The aim is to find a crystal among 8 crystals of space group P-62m that contain platinum whose density of states near the Fermi level is 1.55 states/eV per atom, accurate to 0.04 states/eV per atom. Candidates are run one at a time with LDA in VASP. The volume per atom of each candidate is already known from earlier calculations and is listed below.

\begin{tabular}{lr}
\hline
candidate & volume per atom (Å³) \\
\hline
YInPt & 20.6 \\
CeInPt & 21.4 \\
PdPtSi & 14.0 \\
Pt5Mo & 14.8 \\
Pt6SiGe2 & 14.7 \\
YMgPt & 20.2 \\
GaPt2 & 14.5 \\
YGaPt & 18.6 \\
\hline
\end{tabular}

Earlier results for crystals of space group P-62m that contain platinum show that those with a larger volume per atom mostly have a higher density of states near the Fermi level, which guides the choice.

The first candidate is YMgPt, and its density of states near the Fermi level comes out as 0.75 states/eV per atom.

Too low, then, so we look for a larger volume per atom and pick CeInPt (21.4 Å³). The result is 1.53 states/eV per atom.

This is the crystal in question, found after two runs.